Setting the strain along [010] under uniaxial stress to match a wanted effective electron mass for Cd2PbS3 (Cc)

At what strain along [010] under uniaxial stress does Cd2PbS3 (Cc) reach an effective electron mass of 0.70 mₑ, to within 0.01 mₑ? To find out, we run PBEsol calculations in GPAW at several settings. Only the following settings are available for runs: -3.6, -2.4, -1.2 and 0 %.

Running at 0 % first, we obtain 0.76 mₑ.

With the first run at the end of the range already too high, every remaining candidate lies on one side. The workflow picks −1.2 % and obtains 0.70 mₑ. This meets the target within the tolerance. The search took two runs in total.